Question: at which pressure does the lattice parameter a of NbO2 (I4_1/a) reach 13.51 Å, within 0.01 Å? The answer is obtained from PBEsol calculations in VASP. Calculations are available only at 0, 1.5, 3 and 6 GPa.

The search begins at 0 GPa with a result of 13.62 Å. It is known that pressure usually shortens the lattice parameters. As the value so far is too high, the search continued with 1.5 GPa. The result was 13.58 Å. A straight line through the last two runs reaches the target at about 4.1 GPa. The nearest available setting is 3 GPa, which gives 13.55 Å. The straight line through the previous two results meets the target at roughly 5.0 GPa, so the next run is at 6 GPa, the closest setting available. It gives 13.48 Å. No available setting reaches 13.51 Å within the tolerance. The two results that enclose it come from the neighbouring settings 3 GPa and 6 GPa. 6 GPa is the closer one, with 13.48 Å. Linear interpolation places the target at about 4.7 GPa.